Among 9 point defects in crystals that contain lead, the aim is to find one whose maximum gap near the Fermi level is 0.35 eV, within 0.05 eV. Each candidate is calculated in turn with PBE using SIESTA. The candidates and their change in volume per atom, as found in earlier calculations, are as follows.

```
candidate	crystal structure	defect	change in volume (%)
Ba2HfPbO6	P4/mmm	Sb-doped, cell of 40 atoms	-0.34
PbSe	I4/mmm	25% Au, +1% biaxial strain in the (001) plane	-3.97
NbCoPb	Imm2	12.5% Fe, +3% biaxial strain in the (110) plane	0.28
SnPbTe2	R-3m	14.3% Sb	0.09
MgPbSeS	R3m	P-doped, cell of 28 atoms	-0.43
Pb2SeS	P4/nmm	12.5% P	-0.80
BaZr2PbO6	Pmm2	8.33% Cl	4.80
NbAlPb2O6	P4/mmm	8.33% F	0.66
HfSnPb2O6	Amm2	8.33% N	1.11
```

The choice is guided by a trend seen in earlier results for point defects in crystals that contain lead: those with a larger change in volume per atom mostly show a larger maximum gap near the Fermi level.

1. First, P-doped MgPbSeS is calculated. Its maximum gap near the Fermi level is 0.87 eV.
2. That is too high, so a crystal with a smaller change in volume per atom comes next: Pb2SeS with 12.5% P, whose change in volume per atom is -0.80 %. It gives 0.33 eV.

This crystal is the one that was looked for, so the search ends after two runs.